Which of 9 crystals of space group P6/mmm that contain gold reaches a formation energy of -0.303 eV/atom, within 0.020 eV/atom? To answer this, I computed the formation energy of one candidate at a time with PBEsol in GPAW 26.7.0. The following table lists the mean atomic mass, already known for every candidate.

| candidate | mean atomic mass (u) |
|---|---|
| Ga2AuBi3 | 161 |
| In2Ni3Au | 100 |
| BaGaAu4 | 166 |
| AuC6 | 38 |
| LiAu2 | 134 |
| SrAu5 | 179 |
| BaAu5 | 187 |
| KYAu10 | 175 |
| BaAu2 | 177 |

I chose candidates using a trend seen in earlier results for crystals of space group P6/mmm that contain gold: those with a higher mean atomic mass mostly have a lower formation energy.

I started the search with BaAu2, whose formation energy came out as -0.674 eV/atom.

That is too low. Moving to a lower mean atomic mass, I calculated In2Ni3Au, whose mean atomic mass is 100 u, and found -0.045 eV/atom.

A straight line through the last two results puts the target at a mean atomic mass of about 132 u. Of the remaining candidates, LiAu2 comes closest, at 134 u, and it gave -0.292 eV/atom.

With this result inside the tolerance, I identified this crystal as the one sought.